## Finding the biaxial strain in the (001) plane that gives Sc2AlInN4 (Pmmm) a chosen strain normal to the plane

Here is our question. At which biaxial strain in the (001) plane does the strain normal to the plane of Sc2AlInN4 (Pmmm) reach 0.3 %, within 0.1 %? We answer it with PET-OMat-S calculations in UPET. Keep in mind that only a few settings are available. They are -1.5, -0.75, +0.75 and +1.5 %.

First we try -1.5 %. We obtain 0.8 %.

The current value is too high. Here the physics helps, since a crystal that is stretched in a plane usually gets thinner across it. The next setting is therefore +0.75 %. It gives -0.4 %.

Let us use a straight line through the last two results. It suggests about -0.56 %. The closest setting we can run is -0.75 %. The result there is 0.4 %.

This result is within the tolerance. No more runs are needed.